Among 12 crystals that contain nitrogen, we look for a band gap of 2.665 eV within 0.200 eV, running PBE+D3 calculations in VASP for one candidate at a time. A relaxation with PBEsol provides the crystal structures for these calculations. We already know the mean atomic mass of all candidates, as the following table shows.

```
candidate,structure,mean atomic mass (u)
Ga2AsN,R3m,57.09
Li3N,P6/mmm,8.71
Ge2SiN4,P2_1/m,32.77
SiGe5N8,R-3m,35.95
AlGa2In3AsN5,P3m1,54.65
ZnGeN2,R3m,41.51
Ga2PN,Ima2,46.11
Si3N4,I-43d,20.04
Sr3NCl3,Pm-3m,54.75
Si3N4,P31c,20.04
GeSnN2,Ima2,54.84
Zn2NCl,Pna2_1,45.05
```

Earlier results for crystals that contain nitrogen show that those with a higher mean atomic mass mostly have a smaller band gap, and this guides the choice.

Our first calculation, for Sr3NCl3, yields a band gap of 1.146 eV. The last value lies below the target, so the next candidate needs a lower mean atomic mass. We choose SiGe5N8 (35.95 u), which gives 2.240 eV. The linear estimate through the last two points is a mean atomic mass of 28.65 u. The nearest candidate still open is Ge2SiN4, with 32.77 u. The result is 2.787 eV. This crystal meets the criterion, and the search closes.